**Setting the volume per atom of Ag2HgI4 (I-4) by adjusting the biaxial strain in the (001) plane**

Question: at which biaxial strain in the (001) plane does the volume per atom of Ag2HgI4 (I-4) reach 36.145 Å³, within 0.040 Å³? Calculations with PBEsol in VASP answer it. Settings are limited to -1.2, 0, +1.2 and +2.4 %.

Starting at 0 % gives 35.866 Å³. Stretching a crystal usually gives it more volume. With the current value too low, the next setting is +1.2 %, which yields 36.161 Å³. That is close enough to the target of 36.145 Å³, and the search stops after two runs.